Calculations with MACE-MPA-0 in MACE were used to find the pressure giving YSc3InN5 (Imm2) a density of 5.9 g/cm³, within 0.1 g/cm³. Only the settings 0, 5, 10 and 15 GPa were available for the runs.

The run at 0 GPa came first and gave 5.4 g/cm³. The next setting, 5 GPa, was chosen on the side indicated by the fact that pressure raises the density, as the value so far was too low. It gave 5.6 g/cm³. The step had helped but fell short, and a run further on at 10 GPa gave 5.7 g/cm³. The direction was right but the step too short. The next run, at 15 GPa, gave 5.9 g/cm³. This was within the tolerance, and the search ended after four runs.

Each run described above appears below, in the order in which it was made.

<table>
<tr><th>pressure (GPa)</th><th>density (g/cm³)</th></tr>
<tr><td>0</td><td>5.4</td></tr>
<tr><td>5</td><td>5.6</td></tr>
<tr><td>10</td><td>5.7</td></tr>
<tr><td>15</td><td>5.9</td></tr>
</table>